## Finding a target volume per atom for Ta3NbO10 (Pm) by varying the biaxial strain in the (001) plane

Using PBEsol in VASP 6.6.1, we calculate the volume per atom of Ta3NbO10 (Pm) at several settings of the biaxial strain in the (001) plane, looking for the one that gives 13.670 Å³ within 0.020 Å³. Runs are available at -1, 0, +1 and +2 % and at no other settings.

The first run, at 0 %, gives 13.826 Å³. A value that is too high can be corrected with some basic physics: stretching a crystal usually gives it more volume. So we move to -1 %. This gives 13.659 Å³.

We are now close enough to the target of 13.670 Å³, and the search is complete after two runs. An interpolation between the runs puts the exact target of 13.670 Å³ at about -0.93 %.